### CdSe (wurtzite): finding the strain along [0001] under uniaxial stress that gives the wanted minimum direct gap

The minimum direct gap of CdSe (wurtzite) should come to 0.499 eV (tolerance 0.005 eV). The strain along [0001] under uniaxial stress is varied, and each setting is calculated with WC in FLEUR. Before these calculations, all structures had been relaxed using PBEsol. We can set up runs at 0, +1, +2 and +3 % and at no other setting.

At +2 % the result is 0.431 eV. With the value below target, the next run goes to +3 % to see the trend. It gives 0.393 eV. On a linear estimate the target lies at about +0.2 %. The closest setting that can be run is 0 %: 0.498 eV. Target reached, and the search ends after three runs.